Search of crystals that contain aluminium for a target density of states near the Fermi level

Which of 10 crystals that contain aluminium has a density of states near the Fermi level of 0.43 states/eV per atom within 0.02 states/eV per atom? Candidates are calculated one at a time with MS2 in GPAW. Structures: relaxed in advance with r2SCAN, not with the method used for these values. The table below gives the mean atomic mass of every candidate, which is known beforehand.

```
candidate	structure	mean atomic mass (u)
NbCrAlC	P-6m2	45.97
AlIr3	Cu3Au type	150.91
AlP	NiAs type	28.98
TiAl6W	C2/m	49.20
AlCuAg	P3m1	66.13
Al4CoNiPt2	Pm	76.96
AlBSbAs	R3m	58.62
TaAlCo6	P-6m2	70.19
Al3Ir	P6_3/mmc	68.29
LiAl2Rh	Heusler	40.95
```

Earlier results for crystals that contain aluminium show that a higher mean atomic mass mostly goes with a higher density of states near the Fermi level. This guides the choice among crystals that contain aluminium. Starting with AlP, the calculated density of states near the Fermi level is 0.12 states/eV per atom. Since the value falls short of the target, Al3Ir is chosen next for its higher mean atomic mass of 68.29 u. Result: 0.24 states/eV per atom. The last value is too low. Moving to a higher mean atomic mass, the next candidate is Al4CoNiPt2, with 76.96 u. It gives 0.29 states/eV per atom. The result is below the target, so the next candidate has a higher mean atomic mass: AlIr3, at 150.91 u. It gives 1.02 states/eV per atom. The mean atomic mass window set by the results and the search rule, 76.96 u to 150.91 u, contains no untried candidate, so the search ends without a match. The closest result was for Al4CoNiPt2, which gave 0.29 states/eV per atom.